**Selecting one of the crystals of space group P3 by its band gap**

A band gap of 3.05 eV, within 0.20 eV, is sought among 15 crystals of space group P3. Candidates are calculated one after another with PBEsol in GPAW. For each candidate, the formation energy was calculated earlier. These values appear below.

```json
[
  {"candidate": "ZrSiGe2O8", "formation energy (eV/atom)": -2.2561},
  {"candidate": "HfSiGe2O8", "formation energy (eV/atom)": -2.2453},
  {"candidate": "Hf3Ru3BiAs2", "formation energy (eV/atom)": -0.5592},
  {"candidate": "HfSi2PbO8", "formation energy (eV/atom)": -2.2815},
  {"candidate": "Hf4Ta5MoSi6", "formation energy (eV/atom)": -0.6391},
  {"candidate": "ZrSi3O8", "formation energy (eV/atom)": -2.8600},
  {"candidate": "Ca3Ag3As2P", "formation energy (eV/atom)": -0.7963},
  {"candidate": "WSiGe2O8", "formation energy (eV/atom)": -1.8702},
  {"candidate": "CsRbSn2Pb2O7", "formation energy (eV/atom)": -1.4583},
  {"candidate": "ZrHf4Ta5Si6", "formation energy (eV/atom)": -0.6568},
  {"candidate": "Hf3GeO8", "formation energy (eV/atom)": -2.7636},
  {"candidate": "HfSi2GeO8", "formation energy (eV/atom)": -2.5510},
  {"candidate": "Ge3C2S2", "formation energy (eV/atom)": 0.4606},
  {"candidate": "TiSi3O8", "formation energy (eV/atom)": -2.8092},
  {"candidate": "Zr2HfW3N6", "formation energy (eV/atom)": -1.0602}
]
```

For crystals of space group P3, earlier results link a higher formation energy with a smaller band gap in most cases. The choice of the next candidate followed this rule.

The first calculation, for TiSi3O8, gives 4.34 eV.

This is too high. A crystal with a higher formation energy is next. This is HfSiGe2O8, with a formation energy of -2.2453 eV/atom. It gives 4.27 eV.

The value is too high. The search moves to a higher formation energy. CsRbSn2Pb2O7, with -1.4583 eV/atom, gives 2.78 eV.

The last two results define a straight line. It reaches the target near a formation energy of -1.6009 eV/atom. WSiGe2O8, with -1.8702 eV/atom, is closest. It yields 3.03 eV.

With 3.03 eV, WSiGe2O8 meets the target. The search ends here.